## Target density for BaTiO3 (P4mm): scan of strain along [001] under uniaxial stress

Which strain along [001] under uniaxial stress gives BaTiO3 (P4mm) a density of 5.807 g/cm³ within 0.005 g/cm³? Runs with SevenNet-0 in SevenNet answer this. Of all settings, only -3, -2, -1 and 0 % can be used for runs.

At 0 % the value is 5.703 g/cm³. The result is too low, and stretching a crystal usually lowers its density. The search therefore continues with -2 %, giving 5.770 g/cm³. A straight line through the last two results points to about -3.1 %. The nearest setting, -3 %, gives 5.804 g/cm³. That matches 5.807 g/cm³ within tolerance, and the search stops here, after three runs.